To find the biaxial strain in the (0001) plane at which the volume per atom of AlAs (wurtzite) comes to 22.460 Å³ (within 0.090 Å³), I ran MACE-MPA-0+D3(BJ) calculations in MACE. The available runs are at -3, -1.5, 0, +1.5 and +3 %, and computing at any other setting was not possible.

Starting at -3 %, the result is 21.982 Å³. Here the physics helps: stretching a crystal usually gives it more volume. With the current value too low, the search moves to 0 %, giving 22.900 Å³.

The last two results, joined by a straight line, hit the target at roughly -1.4 %. So next is -1.5 %, giving 22.443 Å³. Close enough: the result is within tolerance, and three runs were needed in total.